### Crystals that contain cadmium with a chosen minimum direct gap

Using VASP 6.6.1 with r2SCAN, the minimum direct gap is calculated for one of 9 crystals that contain cadmium after another, until one comes within 0.07 eV of 1.71 eV. Each crystal structure had first been relaxed with PBE, and these calculations build on that. To guide the choice, the mean atomic mass is known for all candidates:

| candidate | structure | mean atomic mass (u) |
|---|---|---|
| CdSnO2 | I4mm | 65.78 |
| Be3Cd3Se5S | P3m1 | 65.93 |
| MgCdSeS | P3m1 | 61.94 |
| MgCdS2 | P3m1 | 50.21 |
| CdPbTe2 | C2/m | 143.70 |
| Cd2As2O7 | C2/m | 44.24 |
| Cd6TeSe2S3 | P3m1 | 88.02 |
| Cd2SeS | P-4m2 | 83.96 |
| Cd2SeS | Cm | 83.96 |

In earlier results for crystals that contain cadmium, the ones with a higher mean atomic mass mostly had a smaller minimum direct gap. This serves as a guide for the search.

The first crystal calculated is CdPbTe2. Its minimum direct gap is 0.70 eV. To bring the value up, a crystal with a lower mean atomic mass is needed. Cd6TeSe2S3, with a mean atomic mass of 88.02 u, gives 0.21 eV. Against the rule of thumb, Cd6TeSe2S3 ends up further from the target. Clearly the mean atomic mass is not the only thing that matters here, so the search continues. To bring the value up, a crystal with a lower mean atomic mass is needed. Cd2As2O7, with a mean atomic mass of 44.24 u, gives 2.47 eV. A linear estimate from the last two results points to a mean atomic mass of about 58.96 u. MgCdSeS, at 61.94 u, is the nearest of those left, and its result is 1.69 eV. The result falls within the tolerance, so this crystal is the answer and no more candidates need checking.